For AlWO4 (Cmmm), we look for the share of O replaced by S that brings the density to 7.1 g/cm³, allowing a tolerance of 0.1 g/cm³. Each run is a PBEsol calculation in Quantum ESPRESSO 7.5. Only the following settings can be computed: 0, 12.5, 62.5 and 100 %.

We start with 100 % and obtain 5.1 g/cm³.

Since the first run sat at an extreme setting and gave too low a value, only one direction is left to search. The next run used 12.5 %. It gave 7.1 g/cm³.

With this, the target of 7.1 g/cm³ is met within the tolerance, and we stop.